At which pressure does the Fermi velocity of CuPd (CsCl type) reach 3.233 ×10⁵ m/s, within 0.010 ×10⁵ m/s? We answer this with LDA calculations in GPAW. No setting other than 0, 4, 8, 12 and 16 GPa can be sampled.

Starting from 0 GPa, the calculation gives 3.126 ×10⁵ m/s.

The first run used a setting at one end of the available range and gave a value below the target, so only settings on one side remain. The next run, at 4 GPa, gives 3.182 ×10⁵ m/s.

From a straight line through the last two runs, the target lies near 7.6 GPa. Running at the nearest setting, 8 GPa, yields 3.234 ×10⁵ m/s.

No further adjustment is required, as this result meets the tolerance.